For ZrHfO4 (Cmmm), the biaxial strain in the (001) plane is sought at which its band gap comes to 3.85 eV, within 0.01 eV, by means of PBE calculations performed with FLEUR. The calculations start from crystal structures that had already been relaxed with PBEsol. Calculations are available only at -3, -2, -1 and 0 %, so the answer can be given only in terms of these settings.

The search begins at 0 %, where the calculation yields 3.71 eV. With the first run at one end of the range producing a value that was too low, only settings lying on one side were left to examine. Of these, -1 % came next, and the result was 3.79 eV. A straight line through the last two runs reaches the target at about -1.8 %. The nearest available setting is -2 %, which gives 3.85 eV. Since this agrees with the target of 3.85 eV within the tolerance, no further runs are needed.